Mean nearest-neighbour distance of LiTiO2 (I4_1/amd) as a function of thickness of a film with (100) faces

This record follows a search for the thickness of a film with (100) faces that brings the mean nearest-neighbour distance of LiTiO2 (I4_1/amd) to 1.9553 Å, within 0.0020 Å. All runs used PBE in the unnamed code. Keep in mind that runs exist for 4.1, 6.1, 8.1 and 10.2 Å only.

The first run, at 10.2 Å, gives 1.9947 Å.

With the first run at the edge of the range and its value too high, there is just one direction left. We continue with 6.1 Å and obtain 1.9844 Å.

We are closer but not yet there, so the next run goes further, to 4.1 Å, and gives 1.9547 Å.

Since this is within the tolerance, the search is complete.